Using HSE06 in VASP, we calculate the electron affinity of one candidate at a time, looking among 9 sheets that contain tellurium for one that gives 4.1 eV within 0.1 eV. Before these calculations, the crystal structures had been relaxed with a different method, r2SCAN+rVV10.

Before we start, it helps to look at the band gap of each candidate, which is known from earlier calculations.

| candidate | form | band gap (eV) |
|---|---|---|
| PbSb2Te4 | 2 layers | 0.755 |
| SnBiSbTe4 | 2 layers | 0.726 |
| Bi4Sb2Te8S | 2 layers | 0.873 |
| GeBi2Te4 | 2 layers | 1.098 |
| Ge4TeSe3 | single layer | 1.594 |
| SnSb2Te4 | 2 layers | 0.650 |
| WTe2 | single layer | 1.463 |
| PbBi2Te4 | single layer | 1.443 |
| Ge2TeSe | single layer | 1.266 |

When we look at earlier results for sheets that contain tellurium, a larger band gap tends to go with a smaller electron affinity. That gives us a sensible way to choose.

The first candidate is SnBiSbTe4, and its electron affinity comes out as 4.3 eV.

We are above the target, so we go to Bi4Sb2Te8S, whose band gap of 0.873 eV is larger. This gives 4.4 eV.

This is a reminder that a rule of thumb can fail: Bi4Sb2Te8S took us further from the target. The band gap is not the only factor, so we keep searching. We are above the target, so we go to GeBi2Te4, whose band gap of 1.098 eV is larger. This gives 4.1 eV.

After three runs, we have our answer: GeBi2Te4, with 4.1 eV, meets the target of 4.1 eV.